# Mean nearest-neighbour distance of Zn2Hg2SeS3 (P3m1) as a function of thickness of a film with (11-20) faces

Below, the thickness of a film with (11-20) faces is varied for Zn2Hg2SeS3 (P3m1) until its mean nearest-neighbour distance lies within 0.002 Å of 2.367 Å. The calculations were done in UPET 0.3.1 with PET-MAD-S 1.6. Keep in mind that runs exist for 4.1, 6.1, 8.2 and 10.2 Å only.

At 4.1 Å, the first run gives 2.336 Å. The first run was made at an extreme setting, and the result was below the target. Only one side of the range is left to try. With 6.1 Å the value is 2.367 Å. This is within the tolerance, so the search stops here.